Among 9 crystals that contain tantalum, one with a Debye temperature of 448 K, within 10 K, is sought. Candidates are calculated one at a time with PET-OMat-S in UPET.

Known mean atomic mass of the candidates:

| candidate | structure | mean atomic mass (u) |
|---|---|---|
| ZrTaC2 | R-3m | 74 |
| Ta2WMo3 | P4/mmm | 139 |
| TaWMoAs3 | R3 | 114 |
| HfTaSi2 | Pmmm | 104 |
| Ta2Nb2WSi5 | R-3m | 87 |
| TaNb2VO8 | Cmm2 | 45 |
| Zr3Ta2CN4 | Amm2 | 70 |
| Ta2Co9W | R3m | 90 |
| ZrTaCN | P4/mmm | 75 |

For crystals that contain tantalum, earlier results link a higher mean atomic mass mostly to a lower Debye temperature. The search uses this to choose candidates.

1. For ZrTaCN, the first candidate, the Debye temperature is 564 K.
2. Too high, hence a higher mean atomic mass. HfTaSi2, at 104 u, gives 323 K.
3. A straight line through the last two points calls for a mean atomic mass of about 89 u. Ta2Co9W, whose mean atomic mass is 90 u, comes nearest and gives 452 K.

With the result inside the tolerance of the target, this crystal is the one sought. The search took three runs.